Using SIESTA 5.4.2 with PBEsol, we calculate the minimum direct gap of 11 crystals of space group P2_1/m, one at a time, until one reaches 0.75 eV within 0.10 eV. Earlier calculations give the volume per atom of each candidate, listed below.

| candidate | volume per atom (Å³) |
|---|---|
| LaLuO3 | 14.2 |
| LuYO3 | 12.9 |
| ZrHfSe4 | 25.7 |
| NaHO | 10.3 |
| LuScO3 | 11.9 |
| PbSO3 | 14.5 |
| ZrHfS4 | 19.4 |
| Ge2SnN4 | 14.0 |
| LuAlO3 | 11.2 |
| KIO3 | 18.9 |
| Si2GeN4 | 11.2 |

Among crystals of space group P2_1/m, a larger volume per atom has mostly gone with a smaller minimum direct gap in earlier results. We use this to pick candidates.

The first candidate is NaHO, with a minimum direct gap of 2.97 eV.

To bring the value down, the search moves to a larger volume per atom and takes KIO3 (18.9 Å³), which gives 2.70 eV.

The value is above the target. The next candidate should have a larger volume per atom. ZrHfSe4 has 25.7 Å³, and it gives 0.75 eV.

This is the crystal we were after, which completes the search.